For TaNbB2 (Amm2), we want the share of B replaced by Cl that gives a distance to the site's neighbours of 2.3308 Å within 0.0030 Å. Calculations with PBEsol in VASP settle this. Only the settings 0, 7.14, 12.5 and 25 % are available for runs.

The first run, at 7.14 %, gives 2.3230 Å. The result lies too low. A single run shows no direction, so we add one at 0 %, giving 1.8828 Å.

The result moved further from the target. Going the other way, to 12.5 %, gives 2.3311 Å. This is within the tolerance, so the search ends here.